Question: which of 9 crystals of space group Pmc2_1 reaches an isotopically pure lattice thermal conductivity at 300 K of 12.2 W/(m K), within 1.0 W/(m K)? Candidates are taken one by one and calculated with PET-MAD-S 1.6 in UPET 0.3.1. For every candidate the mean atomic mass is known in advance. It is given in the table below.

```
candidate  mean atomic mass (u)
MgZnS2                     38.5
MgZnO2                     30.4
MgZnSe2                    61.9
ZnAlNO                     30.6
Zn2SO                      44.7
ZnInNO                     52.6
MgZnTe2                    86.2
ScGaN2                     35.7
ZnGaNO                     41.3
```

Earlier results for crystals of space group Pmc2_1 show that those with a higher mean atomic mass mostly have a lower isotopically pure lattice thermal conductivity at 300 K. This guides the choice of the next candidate. The search begins with ZnGaNO, whose isotopically pure lattice thermal conductivity at 300 K is 41.7 W/(m K). That is above the target, so the next candidate has a higher mean atomic mass: MgZnTe2, at 86.2 u. It gives 11.9 W/(m K). That matches the target 12.2 W/(m K) within the tolerance, and the search ends after two runs.